## The pressure at which NaNO3 (R-3c) reaches a target band gap

This section records a search for the pressure that brings the band gap of NaNO3 (R-3c) to 3.006 eV, with a tolerance of 0.005 eV. All runs use PBE in VASP 6.6.1. Calculations are available only at the following settings: 0, 1.5, 3 and 6 GPa.

The first setting tried is 0 GPa, and the value there is 2.975 eV. The search proceeds to 3 GPa and obtains 3.033 eV. This follows from the first run, made at the edge of the range, having returned too low a value, which left only one side to explore.

The last two runs, joined by a straight line, point to about 1.6 GPa. The nearest setting that can be used is 1.5 GPa, giving 3.006 eV. That is close enough to 3.006 eV, and no further runs are made. In total three runs were needed.

The following table gives each of these runs in turn, in the order in which they were carried out.

| pressure (GPa) | band gap (eV) |
|---|---|
| 0 | 2.975 |
| 3 | 3.033 |
| 1.5 | 3.006 |